# Search of crystals of three elements for a wanted volume per atom

It was to be found which of 12 crystals of three elements reaches a volume per atom of 33.3 Å³, within 0.4 Å³. For this, the candidates were calculated one at a time with PBE+D3(BJ), using VASP.

The candidates are listed below together with their mean atomic mass, known from before.

```
candidate,structure,mean atomic mass (u)
W3Se2S4,Cm,93.08
W2Te3Se,P-6m2,138.24
ZnGeO3,R3m,37.20
Hg3Te2Se,P3m1,155.99
MgPbF6,P4/mmm,43.19
Sn2TeS3,Pmc2_1,76.87
Zr4SeS7,Pm,55.69
Cd3Sn5O8,Imm2,66.17
AlB5P6,P-62m,22.24
HfVS4,P2/m,59.61
BaZnF4,R-3m,46.45
Ta3MoS8,Cm,74.61
```

The candidates were chosen with the help of earlier results for crystals of three elements, in which a higher mean atomic mass mostly goes together with a larger volume per atom.

The search was started with BaZnF4, which gave 15.4 Å³. Too low, so the search moved to a higher mean atomic mass, choosing Hg3Te2Se at 155.99 u. It gave 33.3 Å³. The target of 33.3 Å³ is met within the tolerance, so this crystal is the one that was sought.